Which share of Mo replaced by Cr gives WMoN2 (R3) the wanted density of states near the Fermi level

The aim was to find the share of Mo replaced by Cr at which the density of states near the Fermi level of WMoN2 (R3) reached 0.451 states/eV per atom, within 0.010 states/eV per atom. Calculations with PBE in SIESTA were used. The geometries came from an earlier relaxation with PBEsol. Runs were possible only at 0, 33.3, 66.7 and 100 %.

Run 1 was made at 100 % and gave 0.667 states/eV per atom. An initial value above the target, obtained at the limit of the range, left settings on only one side to try. Next was 33.3 %: 0.536 states/eV per atom. The direction was right, the step too small. The next run, at 0 %, gave 0.450 states/eV per atom. That met the target of 0.451 states/eV per atom within the tolerance, which closed the search.